# Finding the biaxial strain in the (001) plane that gives Al4Ni3Ag (Cmmm) a chosen strain normal to the plane

The question for Al4Ni3Ag (Cmmm) is at which biaxial strain in the (001) plane its strain normal to the plane reaches 1.04 %, within 0.20 %. We answer it with PBEsol calculations in VASP 6.6.1. The calculations can only be run at the following settings: -1.5, -0.75, +0.75 and +1.5 %.

The search begins at -1.5 %, where the value is 2.16 %. Our current result is too high. We know from physics that a crystal that is stretched in a plane usually gets thinner across it. This points to +0.75 % as the next setting, and the calculation gives -0.73 %.

A straight line through the last two runs reaches the target at about -0.63 %. The nearest setting available is -0.75 %, which gives 0.94 %. This result is close enough to the target of 1.04 %, and the search stops after three runs.